Setting the transverse strain of TiMoCN (P3m1) by strain along [0001] under uniaxial stress

Target: a transverse strain of -0.36 % ± 0.04 % for TiMoCN (P3m1). Setting varied: strain along [0001] under uniaxial stress. Method: PBE in VASP. Runs are available only at -1, -0.5, +0.5 and +1 %.

The first run, at +0.5 %, gives -0.19 %.

The result so far is too high. Since a crystal that is stretched in one direction usually shrinks across it, the next run uses +1 %, which gives -0.37 %.

This is within the tolerance, and the search ends.